Tuning the minimum direct gap of Na6AsPO8 (P23) by pressure

The question is which pressure brings the minimum direct gap of Na6AsPO8 (P23) to 4.143 eV, within 0.020 eV. It is answered by RPBE calculations carried out with GPAW. The calculations used crystal structures relaxed with r2SCAN. Runs are available at 0, 2.5, 5 and 7.5 GPa and at no intermediate or further settings.

A first run at 7.5 GPa results in 4.274 eV.

With the first run at the edge of the range giving too high a value, the search could only move in one direction. 5 GPa was therefore used next and gave 4.137 eV.

This is within the tolerance, so the search ends after two runs.